Controlling the mean nearest-neighbour distance of Pd3IrSi4 (Pm) with the strain along [001] under uniaxial stress

Our aim is a mean nearest-neighbour distance of 2.4500 Å for Pd3IrSi4 (Pm), within 0.0009 Å, by choosing the strain along [001] under uniaxial stress. We find the right setting through MACE-MPA-0 calculations done with MACE. For this question, results are available only for -1.5, 0, +1.5 and +3 %.

We start with +1.5 % and obtain 2.4437 Å. The result is too low. Physics helps with the next choice here: stretching a crystal usually moves its atoms apart. Following this, we move to +3 %, which gives 2.4503 Å. This is within the tolerance, so the search ends here. To hit 2.4500 Å exactly, interpolation between the runs suggests a setting of about +2.93 %.